Using TPSS in VASP, I search for the biaxial strain in the (0001) plane that gives SrLiSn (P6_3/mmc) a density of 4.060 g/cm³, with a tolerance of 0.005 g/cm³. The available settings are 0, +0.5, +1 and +1.5 %. I cannot run the calculation at any other value.

The run at 0 % comes first and gives 4.124 g/cm³. So far the result has been too high. Stretching a crystal usually lowers its density, which is why I chose +0.5 % for the next run. The result was 4.093 g/cm³. From the last two runs, a linear estimate gives roughly +1.03 %. I use +1 %, as close as the settings allow, and get 4.063 g/cm³. The search is complete after three runs, as the result falls within the tolerance.